## Which of the films with (111) faces has the wanted ionisation energy

I looked for an ionisation energy of 7.74 eV, within 0.20 eV, among 11 films with (111) faces. Each candidate was calculated in turn, using PBE in VASP. From earlier calculations, the candidates have the following band gaps.

\begin{tabular}{lrrr}
\hline
candidate & crystal structure & film & band gap (eV) \\
\hline
Mg2Ge(111) & antifluorite & 3.7 Å & 0.6 \\
CaF2(111) & – & 13 Å, F at the surface & 6.6 \\
K2PdCl6(111) & Fm-3m & 5.7 Å & 1.5 \\
Ca2BrF3(111) & – & 13 Å, Br at the surface & 4.3 \\
Cs2TeCl6(111) & Fm-3m & 6.2 Å & 2.9 \\
SrF2(111) & fluorite & 16.9 Å & 6.3 \\
Mg3P2(111) & Pn-3m & 10.4 Å & 1.3 \\
Mg2Sn(111) & antifluorite & 15.7 Å & 0.2 \\
BaF2(111) & fluorite & 14.5 Å & 6.1 \\
TeS3(111) & Im-3m & 9.6 Å & 0.2 \\
Cs2SnI6(111) & Fm-3m & 13.9 Å & 0.5 \\
\hline
\end{tabular}

The choice follows a trend seen for films with (111) faces: where the band gap is larger, the ionisation energy is mostly higher too.

1. The first run was for Cs2SnI6(111). It gave an ionisation energy of 5.72 eV.
2. That falls short. A crystal with a larger band gap should help, so I ran Ca2BrF3(111), whose band gap is 4.3 eV. It gave 7.51 eV.
3. The result was below the target. So I went to a larger band gap and chose BaF2(111) (6.1 eV). That gave 7.21 eV.
4. With BaF2(111) the result moved the wrong way. So band gap isn't the only factor. I continued from there. With the result too low, CaF2(111) follows, having a larger band gap of 6.6 eV. It gives 8.05 eV.
5. Drawing a straight line through the last two points gives a band gap of roughly 6.4 eV. SrF2(111), at 6.3 eV, is the nearest one left. It gave 7.67 eV.

SrF2(111) hits the target at 7.67 eV, after five runs.